### In2O3 (Pbcn): setting the lattice parameter c through the choice of share of In replaced by Al

The aim was a lattice parameter c of 5.143 Å for In2O3 (Pbcn), to within 0.010 Å, by adjusting the share of In replaced by Al. The calculations used PBEsol in VASP. It should be said that the calculations are restricted to 0, 12.5, 62.5, 75 and 100 %.

At 100 %, the calculation gives 4.949 Å. With the first run at the end of the available range giving a value that is too low, all remaining settings lie on one side of it. Of these, 62.5 % is tried next and gives 5.174 Å. The results at 62.5 % and 100 % are on either side of the target. A run at 75 %, in between, gave 5.107 Å. Neither 62.5 % nor 75 % gives a result within the tolerance, although the target of 5.143 Å lies between their results and the two are neighbouring settings. The search therefore ends with no match. The better of the two is 62.5 %, at 5.174 Å, and a straight line between the results would meet the target near 68 %.